I look for the biaxial strain in the (001) plane at which the volume per atom of GeO2 (rutile) comes to 9.280 Å³, within 0.030 Å³, using rigid-ion Morse in LAMMPS 22 Jul 2025. My calculations cover -2, -1, 0, +1 and +2 % and nothing else.

The run at 0 % comes first and gives 9.404 Å³. The value so far is too high. Since stretching a crystal usually gives it more volume, I moved to -2 %, which gave 9.156 Å³.

A linear estimate from the last two runs puts the target near -1.0 %, so I run at -1 %, the closest available setting. It gives 9.278 Å³. That is close enough to the target of 9.280 Å³, and the search ends here.